At what biaxial strain in the (11-20) plane does the mean nearest-neighbour distance of Al3As2P (P3m1) reach 2.398 Å, within 0.001 Å? Calculations with GFN1-xTB in tblite answer this. Runs are available only at 0, +0.5, +1 and +1.5 %.

Starting at 0 % gives a value of 2.393 Å. So far the result is too low. Since stretching a crystal usually moves its atoms apart, the search moves to +1 %. The value there is 2.402 Å. A straight line through the last two runs reaches the target at about +0.56 %. The nearest available setting is +0.5 %. It gives 2.398 Å. The search ends here, after three runs. The result is within the tolerance.